## Searching films that contain tellurium for a target ionisation energy

Among 14 films that contain tellurium, we look for one with an ionisation energy of 5.78 eV within 0.04 eV, calculating the ionisation energy with HSEsol in VASP for one candidate at a time. The crystal structures come from an earlier relaxation with r2SCAN.

The following table shows the band gap of each candidate, taken from earlier calculations.

| candidate | crystal structure | film | band gap (eV) |
|---|---|---|---|
| Ag2HgSiTe4(100) | I-42m | 15.7 Å | 1.179 |
| ZnHg2Te3(010) | Imm2 | 6.9 Å | 1.669 |
| HgCdTe2(11-20) | P3m1 | 9.2 Å | 1.766 |
| GeSn2Te2Se(11-20) | P3m1 | 8.5 Å | 1.146 |
| ZnHgTeSe(11-20) | R3m | 4.3 Å | 2.378 |
| MgTe(001) | rock salt | 14.9 Å | 1.087 |
| GeSnTeSe(11-20) | R3m | 6.3 Å | 0.939 |
| Zn5TeSeS3(010) | Imm2 | 3.9 Å | 2.777 |
| Sc2GeTe4(100) | I-4m2 | 8.7 Å | 1.147 |
| Cd2HgTeS2(11-20) | P3m1 | 6.4 Å | 2.057 |
| Cd5TeSe2S2(100) | I-4m2 | 8.6 Å | 1.925 |
| Pb2TeS(11-20) | R-3m | 8.9 Å | 1.683 |
| Cd2Hg3Te3Se2(010) | Cm | 6.9 Å | 1.663 |
| Cd5Te4S(11-20) | R3m | 9.0 Å | 2.105 |

The choice follows a trend from earlier results for films that contain tellurium: where the band gap is larger, the ionisation energy is mostly higher as well. We begin with GeSn2Te2Se(11-20), which gives 5.14 eV. To bring the result up, we take a crystal with a larger band gap, namely Cd2HgTeS2(11-20) at 2.057 eV. Its result is 6.16 eV. A straight line through the last two results puts the target at a band gap of about 1.718 eV. Of the remaining candidates, Pb2TeS(11-20) comes closest, with 1.683 eV, and gives 5.12 eV. A linear estimate from the last two results places the target near a band gap of 1.920 eV. The nearest remaining candidate is Cd5TeSe2S2(100) (1.925 eV), which yields 6.00 eV. A straight line through the last two results crosses the target at a band gap near 1.865 eV. We therefore calculate HgCdTe2(11-20), whose band gap of 1.766 eV is closest, and get 5.77 eV. The result matches the target within the tolerance, which identifies this crystal as the one sought.